For MnFeCo3Ni3 (P4mm), we search for the strain along [001] under uniaxial stress that brings the density to 9.05 g/cm³, allowing a deviation of 0.01 g/cm³. All runs use PBEsol in VASP. Only the following settings are available for runs: 0, +1.5, +3 and +4.5 %.

The run at 0 % comes first and gives 9.15 g/cm³. Our current result is too high. We know that stretching a crystal usually lowers its density, and this tells us to move to +1.5 %. There the value is 9.10 g/cm³. From a straight line through the last two points we estimate +3.0 %. The closest setting available is +3 %, giving 9.05 g/cm³. We have reached the target of 9.05 g/cm³ within the tolerance, which ends the search.